At which biaxial strain in the (001) plane does the mean nearest-neighbour distance of ZrCu (Cm) reach 2.6156 Å, within 0.0007 Å? Calculations with PET-OMAD-S in UPET answer this. Calculations are available only at -1, -0.5, 0, +0.5 and +1 %.

The first run, at 0 %, gives 2.6077 Å.

The result so far was too low. Since stretching a crystal usually moves its atoms apart, the next run used +1 %. It gave 2.6157 Å. The value is within the tolerance of the target, so the search stopped.